The task is to find which of 10 crystals of two elements has a volume per atom of 9.02 Å³, within 0.50 Å³. The volume per atom is calculated for one candidate at a time, with PBE in GPAW. The table below lists the known mean atomic mass of each candidate.

| candidate | structure | mean atomic mass (u) |
|---|---|---|
| BeNi | CsCl type | 34 |
| InP | I-4m2 | 73 |
| Ti4O5 | I4/m | 30 |
| CuRh3 | P-6m2 | 93 |
| NaW7 | P-4m2 | 164 |
| OsMo3 | Pm-3n | 120 |
| MnFe3 | P4/mmm | 56 |
| AlCo3 | Immm | 51 |
| NbBi | I4_1md | 151 |
| SnC3 | P-4m2 | 39 |

Among crystals of two elements, a higher mean atomic mass mostly goes with a larger volume per atom. The search uses this to pick candidates. A first calculation for NbBi yields a volume per atom of 23.19 Å³. The value is above the target. The next candidate should have a lower mean atomic mass. BeNi has 34 u, and it gives 8.95 Å³. The tolerance is met. The search ends after two runs.